Selection among crystals of space group P4mm that contain copper of a crystal with a prescribed bulk modulus

The aim is to identify, among 10 crystals of space group P4mm that contain copper, one with a bulk modulus of 165 GPa within 2 GPa. The candidates are calculated one after the other with PET-OMat-S in UPET.

Earlier calculations provide the volume per atom for every candidate. These values are collected in the following table.

| candidate | volume per atom (Å³) |
|---|---|
| Ti2CuRu | 14.61 |
| CoNiCuPt | 12.39 |
| Al3CoNiCu | 12.28 |
| TaAlCoCu | 13.45 |
| CoCu2Sn | 14.05 |
| TiCoNiCu | 12.18 |
| Co2Cu2SbAs | 14.44 |
| Co2NiCu4Pt | 12.03 |
| TiNb2Cu6Pt | 13.99 |
| InCoCu2 | 13.77 |

In earlier results for crystals of space group P4mm that contain copper, the bulk modulus mostly falls as the volume per atom rises, a larger volume per atom going with a lower bulk modulus. This trend guides the selection.

As the first candidate, Ti2CuRu is taken. Its bulk modulus comes out as 152 GPa. Since the value falls short of the target, a candidate with a smaller volume per atom is chosen, namely CoCu2Sn (14.05 Å³). The calculation yields 123 GPa. The result obtained for CoCu2Sn does not follow the expected trend and moves away from the target. Hence the volume per atom is not all that counts, and additional candidates are calculated. A crystal with a smaller volume per atom is needed because the last value is too low. The choice falls on Al3CoNiCu (volume per atom 12.28 Å³), which gives 145 GPa. The value is too low. The next candidate is therefore Co2NiCu4Pt, whose volume per atom is smaller, at 12.03 Å³, and for which 168 GPa is obtained. A straight line through the last two results places the target at a volume per atom of about 12.06 Å³. Of the candidates left, TiCoNiCu comes nearest, with 12.18 Å³, and it gives 167 GPa. The result lies within the tolerance of the target, so this is the crystal that was looked for, and the search is concluded after five runs.